My question here is which of 13 crystals that contain sulfur reaches a volume per atom of 20.587 Å³, with a tolerance of 0.500 Å³. I answered it by calculating candidates one after another with SevenNet-0 in SevenNet. The table below gives the mean atomic mass of every candidate, which was known before the search began.

```
candidate   structure  mean atomic mass (u)
AlGaS3           C2/m                  38.6
AlGaTeSeS          Cc                  67.1
Mn3TeS2          P3m1                  59.4
Zn2Cd2SeS3        R3m                  66.3
Sn2SeS         P4/mmm                  87.1
YbS         rock salt                 102.6
Ba2CuS3           P-6                  72.4
ZrHf3S8         P-42m                  73.6
Cd7Te4Se2S         Cm                 106.2
Na2HgS2        I4/mmm                  62.1
La2TiCuS6       Fm-3m                  58.2
Al3GaS6            Cm                  34.3
MgCdSeS          P3m1                  61.9
```

My choice is guided by earlier results for crystals that contain sulfur, in which those with a higher mean atomic mass mostly also show a larger volume per atom. I began with MgCdSeS, for which the volume per atom comes out as 26.451 Å³. Since the value exceeds the target, the next candidate should have a lower mean atomic mass. I chose AlGaS3 (38.6 u) and obtained 19.294 Å³. This is too low, so I turned to a crystal with a higher mean atomic mass: La2TiCuS6, whose mean atomic mass is 58.2 u. It gives 20.340 Å³. That matches the target of 20.587 Å³, and the search among the crystals is complete.